## Crystals that contain zirconium: a search by minimum direct gap

I look among 11 crystals that contain zirconium for one with a minimum direct gap of 3.59 eV, within 0.07 eV. Each candidate is calculated separately with optB88-vdW in CP2K. I took crystal structures that had already been relaxed with PBE+D3(BJ).

The following table gives the known mean atomic mass of every candidate.

```
candidate           mean atomic mass (u)
ZrHf3N4Cl4 (Cm)                    68.71
ZrHf3Se8 (P2/m)                   104.87
ZrHfSnS6 (P3m1)                    64.53
ZrHf2Se6 (P-3m1)                  102.45
ZrSnS4 (P3m1)                      56.36
Zr2Cd2P3Cl3 (C2/m)                 60.65
ZrHfN2Cl2 (R3m)                    61.44
ZrPtSe2S2 (P3m1)                   84.73
ZrHf4Se10 (P-3m1)                 106.33
ZrCl4 (P2/c)                       46.60
ZrPtS4 (P2/c)                      69.09
```

I choose the candidates using a trend from earlier results: among crystals that contain zirconium, the minimum direct gap is mostly smaller where the mean atomic mass is higher.

I begin the search with ZrHfN2Cl2 and obtain 2.32 eV.

Too low. The next candidate should have a lower mean atomic mass, so I pick ZrCl4 (46.60 u), which gives 3.60 eV.

This is the crystal I was after, which ends the search.